This search looks for the thickness of a film with (010) faces that gives TiPtSi (Pnma) a work function of 4.427 eV, with a tolerance of 0.010 eV. All runs use PBE in VASP. The available settings are limited to 3.8, 5.7, 7.6 and 9.5 Å.

The first run, at 7.6 Å, gives 4.633 eV. With the result too high and only one run so far, a second is made at 9.5 Å: 4.653 eV. The direction was wrong. On the other side, at 5.7 Å, the result is 4.573 eV. The direction was correct, the step too short. A run at 3.8 Å gives 4.427 eV. This is within the tolerance. The search ends after four runs.